We used UPET with PET-OMAD-S to work out which pressure gave GaB3Sb2As2 (P3m1) a lattice parameter a of 3.6152 Å, allowing 0.0070 Å either way. Only the settings 0, 4, 8 and 12 GPa are admissible for the calculations.

The first run, at 0 GPa, gave 3.6622 Å. Since pressure usually shortens the lattice parameters, and our value was too high, we went to 8 GPa next. It came out at 3.5692 Å. From the last two runs, a linear estimate gave about 4.0 GPa. We could not run exactly there, so we took 4 GPa and got 3.6106 Å. That fell inside the tolerance, and we were done after three runs.